The mean nearest-neighbour distance of AlAs (zinc blende) depends on the pressure, and the task is to find the setting at which it equals 2.3709 Å within 0.0030 Å. All calculations use GFN1-xTB in tblite. It should be kept in mind that the runs are restricted to the settings 0, 1.5, 3, 4.5 and 6 GPa.

The search begins at 0 GPa, where the result is 2.4151 Å. Pressure usually brings the atoms closer together, as is known from physics. With the current value too high, this fixes the side on which the next setting lies, and 3 GPa was therefore run. Its result was 2.3839 Å.

A linear estimate from the last two points puts the target at roughly 4.3 GPa. The next run is therefore made at 4.5 GPa, the nearest available setting, and gives 2.3703 Å. This is within the tolerance, and the search ends here after three runs.